Which thickness of a film with (11-20) faces gives MgZnO2 (R3m) the wanted electron affinity

The question is at which thickness of a film with (11-20) faces the electron affinity of MgZnO2 (R3m) reaches 3.694 eV, within 0.010 eV. I answered it with PBEsol calculations in VASP. The available settings for runs are 4.9, 6.5, 8.1 and 9.7 Å, and no others.

Starting at 6.5 Å gives 3.574 eV.

Too low. One point does not tell which way to move, so the next run is at 9.7 Å and gives 3.690 eV. This meets the target of 3.694 eV within the tolerance, and the search stops after two runs.